The aim here is to find the biaxial strain in the (110) plane at which ZrCoBi (half-Heusler) has a mean nearest-neighbour distance of 2.6641 Å, within 0.0010 Å. The mean nearest-neighbour distance was calculated with r2SCAN in VASP 6.6.1. Runs could be performed only at 0, +1.5, +3 and +4.5 %.

A first run at 0 % gives 2.6783 Å. Because the first run was made at an extreme setting and its value came out too high, the search can move in one direction only. With +1.5 %, the result is 2.6709 Å. Fitting a straight line to the last two points gives an estimate of about +2.9 %. The next run is at the nearest available setting, +3 %, and gives 2.6641 Å. This is within the tolerance of the target, and the search ends here.

All of the runs described in this section are summarized below, in the sequence in which they were performed.

\begin{tabular}{lr}
\hline
strain (\%) & mean nearest-neighbour distance (Å) \\
\hline
0 & 2.6783 \\
1.5 & 2.6709 \\
3 & 2.6641 \\
\hline
\end{tabular}